# Crystals of three elements selected by maximum zone-centre phonon frequency without LO shift

Which of 14 crystals of three elements has a maximum zone-centre phonon frequency without LO shift of 619 cm⁻¹, to within 20 cm⁻¹? The maximum zone-centre phonon frequency without LO shift is obtained candidate by candidate from PET-OMat-S calculations in UPET. Earlier calculations give the bulk modulus of each candidate, as listed in the following table.

| candidate | structure | bulk modulus (GPa) |
|---|---|---|
| Nb5MoN6 | P-6m2 | 320.9 |
| InBiTe2 | R-3m | 24.8 |
| Hf3Ta5N8 | Pmm2 | 318.5 |
| Sc5Ga2N7 | R-3m | 195.4 |
| BaZrNi10 | P6/mmm | 138.6 |
| Hf2NiRu | P4/mmm | 166.8 |
| InAu2Sb3 | Imm2 | 55.3 |
| Al4As3P | Amm2 | 70.6 |
| CoPt3Si4 | Pm | 181.0 |
| AlGa5Sb6 | Pm | 46.6 |
| ZrAgGe2 | P4/nmm | 96.7 |
| Hf3C2N | I4/mmm | 245.1 |
| CaCdO2 | P-3m1 | 91.8 |
| MnNi3Pt2 | P4/mmm | 184.9 |

For crystals of three elements, previous results show a higher maximum zone-centre phonon frequency without LO shift in most cases where the bulk modulus is higher. This relation directs the search. The first candidate is MnNi3Pt2, with a maximum zone-centre phonon frequency without LO shift of 255 cm⁻¹. As the result falls short of the target, the next candidate has a higher bulk modulus. This is Nb5MoN6, at 320.9 GPa, which gives 642 cm⁻¹. The last two results, taken on a straight line, point to a bulk modulus of about 312.8 GPa. The closest remaining crystal, Hf3Ta5N8 with 318.5 GPa, gives 655 cm⁻¹. The calculation for Hf3Ta5N8 contradicts the rule of thumb, moving the result away from the target. Other factors besides the bulk modulus play a role, and the search continues. Since the result is too high, Hf3C2N is chosen next for its lower bulk modulus (245.1 GPa). Its calculation yields 615 cm⁻¹. This crystal thus meets the target of 619 cm⁻¹ within the tolerance and ends the search after four runs.